Among 12 crystals that contain tellurium, one with a longitudinal speed of sound of 4.829 km/s (tolerance 0.070 km/s) is sought. The longitudinal speed of sound is calculated candidate by candidate using PBEsol in VASP.

For each candidate, the mean atomic mass is known in advance:

<table>
<tr><th>candidate</th><th>structure</th><th>mean atomic mass (u)</th></tr>
<tr><td>CdPbTe2</td><td>R-3m</td><td>143.7</td></tr>
<tr><td>Zn4TeSe3</td><td>P-43m</td><td>78.3</td></tr>
<tr><td>Mg3CdTe4</td><td>Cm</td><td>87.0</td></tr>
<tr><td>MgZn5Te6</td><td>P3m1</td><td>93.1</td></tr>
<tr><td>WSnTe4</td><td>Imma</td><td>135.5</td></tr>
<tr><td>In3AuP2Te2</td><td>P-4m2</td><td>107.3</td></tr>
<tr><td>Mg3ZnCd2Te6</td><td>P31m</td><td>94.1</td></tr>
<tr><td>La4TeS3</td><td>Pm-3m</td><td>97.4</td></tr>
<tr><td>Cd5Te4Se</td><td>I-4m2</td><td>115.1</td></tr>
<tr><td>TiOsTe</td><td>half-Heusler</td><td>121.9</td></tr>
<tr><td>BaPbTe2</td><td>P4/mmm</td><td>149.9</td></tr>
<tr><td>Zn4TeS3</td><td>P-43m</td><td>60.7</td></tr>
</table>

Among crystals that contain tellurium, a higher mean atomic mass has mostly gone with a lower longitudinal speed of sound in earlier results. The search uses this to pick the next candidate.

Starting with WSnTe4, the result is 2.373 km/s. The value is below the target. The next candidate has a lower mean atomic mass: Zn4TeSe3, at 78.3 u, which gives 4.222 km/s. Too low, so Zn4TeS3 is chosen next for its lower mean atomic mass of 60.7 u. Its result is 4.836 km/s. This is the crystal being sought, so the search ends here.